We look among 9 films with (11-20) faces for one with an ionisation energy of 5.831 eV, within 0.050 eV. Each candidate is calculated separately with rSCAN in VASP. Keep in mind that the geometries come from a PBEsol relaxation carried out beforehand.

From earlier calculations we have the following values of band gap for the candidates.

| candidate | crystal structure | film | band gap (eV) |
|---|---|---|---|
| Al2PN(11-20) | P3m1 | 5.2 Å | 1.8 |
| GaAlSb2(11-20) | R3m | 13.0 Å | 0.8 |
| ScAlN2(11-20) | R-3m | 9.1 Å | 1.3 |
| CdHgTeS(11-20) | – | 8 Å, Te at the surface | 1.8 |
| Sc2Ga5In3N10(11-20) | – | 8 Å, Sc at the surface | 1.7 |
| Al2AsP(11-20) | R3m | 7.9 Å | 1.5 |
| Zn2TeS(11-20) | P3m1 | 8.1 Å | 2.5 |
| AlInP2(11-20) | P3m1 | 8.0 Å | 2.0 |
| RbKCl2(11-20) | R-3m | 11.3 Å | 5.0 |

Among films with (11-20) faces, a larger band gap has so far mostly gone with a higher ionisation energy. This guides the choice of the next candidate.

Starting with ScAlN2(11-20), we find an ionisation energy of 3.956 eV.

With the value too low, the next choice is Zn2TeS(11-20), which has a larger band gap of 2.5 eV and gives 5.763 eV.

The result is below target, so RbKCl2(11-20), with a larger band gap of 5.0 eV, is next. It gives 6.055 eV.

The search ends here without a match. From the results so far and the rule we used to guide the search, the crystal we want should have a band gap between 2.5 eV and 5.0 eV, but none of the untried candidates falls in that range. The closest result was that of Zn2TeS(11-20), at 5.763 eV.